Locating a chosen electron affinity among films that contain tin

Calculations with r2SCAN+rVV10, carried out in VASP for one candidate after another, are used to find which of 10 films that contain tin has an electron affinity of 4.04 eV within 0.06 eV. Relaxation of the crystal structures had been carried out with PBEsol before the present calculations. The table that follows lists the band gap of each candidate, taken from earlier calculations.

```
candidate,crystal structure,film,band gap (eV)
GeSnTeS(11-20),R3m,8.3 Å,0.80
Li2SnO3(100),Cmc2_1,15.1 Å,2.75
SnPb4Se5(100),I4/mmm,4.3 Å,1.56
SnC(10-10),wurtzite,"15.4 Å, H-capped",1.75
BaSrSn2S4(010),–,"12 Å, Sr at the surface",2.05
ZnSnSb2(110),I-42d,4.4 Å,0.63
MgTi2SnO6(0001),–,"9 Å, Sn at the surface",3.17
Sn4PbSe5(110),I4/mmm,6.0 Å,0.83
Ge4SnTe5(010),Cm,8.4 Å,0.63
SnSe2(110),I-42d,8.2 Å,1.44
```

Previous results for films that contain tin indicate that a larger band gap mostly comes with a smaller electron affinity. Candidates are chosen with this in mind. The search starts with BaSrSn2S4(010). Its electron affinity is 2.15 eV. The result lies below the target. The next candidate therefore has a smaller band gap, namely ZnSnSb2(110) at 0.63 eV, and gives 4.34 eV. Drawing a straight line through the last two points, one expects the target at a band gap of roughly 0.82 eV. The nearest remaining crystal is Sn4PbSe5(110), with 0.83 eV, which yields 3.22 eV. Being too low, the value points to a smaller band gap. Accordingly, GeSnTeS(11-20) (0.80 eV) is calculated next, giving 4.02 eV. This crystal is the one sought, and the search ends after four runs.